## A screen of crystals that contain oxygen for a chosen elastic constant C44

The goal is an elastic constant C44 of 23 GPa, within 3 GPa, among 10 crystals that contain oxygen. Each candidate is calculated in turn, using PBEsol in the unnamed plane-wave code. For each candidate, the formation energy from earlier calculations is as follows.

```
candidate  structure  formation energy (eV/atom)
Cd5S4O         I-4m2                      −0.690
YCuO2           R-3m                      −2.412
Cs6Br3ClO       R-3c                      −1.727
Mg2TiO4       spinel                      −2.955
YV2InO8          I-4                      −2.553
Mg3SeO6          R-3                      −2.010
NaBiO3           R3c                      −1.154
MgHf2ZnO6         R3                      −2.900
PtSnO2          R-3m                      −0.668
Mg4HfSiO8      F-43m                      −2.903
```

The choice is guided by earlier results for crystals that contain oxygen: where the formation energy is higher, the elastic constant C44 is mostly lower.

We start with PtSnO2, which gives 18 GPa. Below target, so we choose a lower formation energy. NaBiO3 (−1.154 eV/atom) gives 68 GPa. The linear estimate from the last two results is a formation energy of about −0.717 eV/atom. Cd5S4O, with −0.690 eV/atom, is nearest among those left and gives 23 GPa. That matches the target of 23 GPa, and the search among crystals stops here.